# Strain normal to the plane of Ag2Te (P2_1/c) as a function of biaxial strain in the (001) plane

Calculations with r2SCAN in VASP 6.6.1 were used to find the biaxial strain in the (001) plane that brings the strain normal to the plane of Ag2Te (P2_1/c) to 0.732 % within 0.200 %. Within this data set, the setting takes the values -1.5, -0.75, +0.75 and +1.5 % only.

At +1.5 %, the first calculation yields -1.548 %. The result is too low. The side of the next step is fixed by the fact that a crystal that is stretched in a plane usually gets thinner across it, and the run at +0.75 % gave -0.773 %. Drawing a straight line through the last two points places the target at about -0.71 %. The run at -0.75 %, the nearest available setting, gives 0.805 %. This meets the target within the tolerance, so the search terminates.